### Finding the biaxial strain in the (110) plane that gives W3MoO12 (P4/mmm) the wanted in-plane stress

The aim here is to find the biaxial strain in the (110) plane at which W3MoO12 (P4/mmm) has an in-plane stress of 3.5 GPa, to within 0.8 GPa, using PET-OMat-S in UPET 0.3.1. The calculations are limited to a fixed set of settings, namely -2, -1, +1 and +2 %.

The first run, at -1 %, gives -4.2 GPa. It is well established that more stretching needs more tensile stress. With the current value too low, the sensible next choice is +1 %, and it yields 4.0 GPa.

That is within the tolerance, so the search stops here. Between the runs, an interpolation suggests that 3.5 GPa is reached exactly at about +0.88 %.